Finding the strain along [0001] under uniaxial stress at which SrMnFeBiO6 (R3) reaches a given density

For SrMnFeBiO6 (R3), the strain along [0001] under uniaxial stress is sought at which the density comes to 7.047 g/cm³ within 0.009 g/cm³. The runs use PBE in GPAW 26.7.0. Calculations are available only at the following settings: -4.5, -3, -1.5 and 0 %.

The search begins at 0 %, with a result of 6.930 g/cm³.

It is known that stretching a crystal usually lowers its density. As the value is too low, the search moves to -3 % and obtains 7.048 g/cm³.

This is within the tolerance, which ends the search after two runs.

By interpolation, the setting for exactly 7.047 g/cm³ is about -2.97 %.